### Finding the strain along [110] under uniaxial stress that gives WO3 (ReO3 type) the wanted volume per atom

The task was to determine the strain along [110] under uniaxial stress that brings the volume per atom of WO3 (ReO3 type) to 14.34 Å³ within 0.01 Å³. I used MACE-MPA-0 in MACE for this. The calculations can only be carried out at -3, -2, -1 and 0 %, so the answer is limited to these settings.

The calculation at 0 %, the first of the series, gave 14.39 Å³.
With the result too high, I relied on the fact that stretching a crystal usually gives it more volume. That points towards -1 %, which gave 14.34 Å³.
As this is within the tolerance, no further runs were needed. The search took two runs in total.